At which biaxial strain in the plane normal to [001] does the shortest interatomic distance of MgB2 (P6/mmm) come to 1.844 Å? The answer is found by calculations with r2SCAN in the unnamed plane-wave code. A deviation of up to 0.004 Å is accepted. Runs are possible only at the following settings: 0, +0.42, +4.22 and +4.84 %.

A first calculation is made at 0 %. It returns 1.772 Å. The value so far is too low. Since stretching a crystal usually moves its atoms apart, the next setting is taken from the side this points to. That setting is +0.42 %. It gives 1.779 Å. The last two results define a straight line. This line meets the target at about +4.32 %. The next run uses the nearest setting, +4.22 %, and gives 1.846 Å. The result is close enough to the target. The search finishes after three runs.